## Selecting from crystals with the antifluorite structure by maximum zone-centre phonon frequency without LO shift

Task: among 14 crystals with the antifluorite structure, identify one whose maximum zone-centre phonon frequency without LO shift is 148.5 cm⁻¹ to within 10.0 cm⁻¹. The maximum zone-centre phonon frequency without LO shift is obtained with PBEsol calculations in VASP 6.6.1, one crystal at a time. From earlier calculations, the bulk moduli of the candidates are as follows.

```
candidate,bulk modulus (GPa)
Ir2P,307.78
In2Si,51.05
K2S,20.01
Rb2Te,12.76
Mg2Sn,44.01
Li2S,42.49
Mg2Pb,39.08
Al2Pt,139.70
In2Pd,91.38
Be2Ge,97.46
Hf2Co,135.81
Al2Au,115.45
K2Pt,16.86
Hg2Ge,54.69
```

Among crystals with the antifluorite structure, a higher bulk modulus has mostly gone with a higher maximum zone-centre phonon frequency without LO shift in earlier results, and we use this to choose.

Starting with Rb2Te, the calculated maximum zone-centre phonon frequency without LO shift is 83.0 cm⁻¹. Too low. We therefore take Hg2Ge, whose bulk modulus is higher (54.69 GPa), and obtain 88.8 cm⁻¹. Since the value falls short of the target, we choose a higher bulk modulus: Be2Ge (97.46 GPa), which gives 388.0 cm⁻¹. Since the value exceeds the target, we choose a lower bulk modulus: In2Pd (91.38 GPa), which gives 154.4 cm⁻¹. The result agrees with the target of 148.5 cm⁻¹ within the tolerance, so this is the crystal sought.